Progress report: searching crystals of three elements for a chosen longitudinal speed of sound

This search covers 10 crystals of three elements. The aim is a longitudinal speed of sound of 5.629 km/s, with a tolerance of 0.100 km/s, and the longitudinal speed of sound is computed with PET-OMat-S in UPET for one candidate at a time. Previous calculations supply the mean nearest-neighbour distance of each candidate. They are summarised in the following table.

| candidate | mean nearest-neighbour distance (Å) |
|---|---|
| La3ZnTl2 (P-3m1) | 3.35 |
| Hf2Nb3N5 (P-6m2) | 2.26 |
| Ge2SnN4 (Cc) | 1.88 |
| TaFe2B4 (Immm) | 1.94 |
| MnCo2Ni2 (R-3m) | 2.48 |
| Ti3CdN (Pm-3m) | 2.27 |
| Si3Ge5Pb2 (Cm) | 2.49 |
| Fe3CoB4 (Pm) | 1.96 |
| MnFe2Ni3 (C2/m) | 2.49 |
| Al2CoNi (P4/mmm) | 2.49 |

For crystals of three elements, previous results suggest that the mean nearest-neighbour distance and the longitudinal speed of sound tend to move in opposite directions: a larger mean nearest-neighbour distance mostly means a lower longitudinal speed of sound. The search makes use of this. We started with TaFe2B4, which gives 7.353 km/s. Since the value is too high, we picked MnCo2Ni2, which has a larger mean nearest-neighbour distance of 2.48 Å. The result is 5.440 km/s. The target lies higher, so we went to a crystal with a smaller mean nearest-neighbour distance: Ti3CdN, at 2.27 Å, which gives 6.268 km/s. The search has ended without a match. Taken together, the results so far and the rule that guided the search place the wanted crystal at mean nearest-neighbour distance between 2.27 Å and 2.48 Å, but none of the untried candidates falls in that range. The nearest result came from MnCo2Ni2, at 5.440 km/s.